## Dependence of the minimum direct gap of Li2BeSiO4 (Pc) on the strain along [010] under uniaxial stress

For Li2BeSiO4 (Pc), the strain along [010] under uniaxial stress is varied until the calculated minimum direct gap equals 8.212 eV within 0.006 eV. All runs use HSE06@PBE in GPAW. The crystal structures were relaxed beforehand with a different method, PBEsol. Calculations are available only at the settings 0, +0.75, +1.5 and +2.25 %.

The search begins at +0.75 %, where the result is 8.173 eV.

A second point is needed, as the value is too low but one run cannot show which way to go. At 0 %, the result is 8.209 eV.

Since this value is within the tolerance of the target value, no further runs are needed.